This memo sets out a search among 10 films that contain tin for a work function of 3.006 eV within 0.030 eV, calculating one candidate at a time with PBE in Quantum ESPRESSO 7.5. Values of mean nearest-neighbour distance from earlier calculations are available for all candidates and are given here.

| candidate | crystal structure | film | mean nearest-neighbour distance (Å) |
|---|---|---|---|
| La9InSn2(111) | – | 9 Å, Sn at the surface | 3.43 |
| Ni3Au2Sn2(001) | C2/m | 5.0 Å | 2.56 |
| SnPb4Se5(100) | I4/mmm | 6.6 Å | 2.87 |
| Cu4SnSb(001) | – | 12 Å, Sn at the surface | 2.61 |
| PdPtSn8(100) | C222 | 13.1 Å | 2.75 |
| Mg2SiSnN4(100) | I-4 | 11.8 Å | 1.88 |
| InAgSn(010) | Cm | 4.3 Å | 2.95 |
| YAuSn(10-10) | P6_3mc | 12.2 Å | 2.88 |
| Au3Sn8Sb4(001) | – | 10 Å, Sb at the surface | 2.84 |
| AgSn(111) | – | 10 Å, Sn at the surface | 2.93 |

Past results for films that contain tin suggest that a larger mean nearest-neighbour distance mostly means a smaller work function, and this is used to guide the search.

1. We began with InAgSn(010), which gives 4.046 eV.
2. Since the value is too high, the search moves to a larger mean nearest-neighbour distance and takes La9InSn2(111) (3.43 Å), which yields 3.003 eV.

The result lies within tolerance of the target of 3.006 eV, so the search closes with this crystal.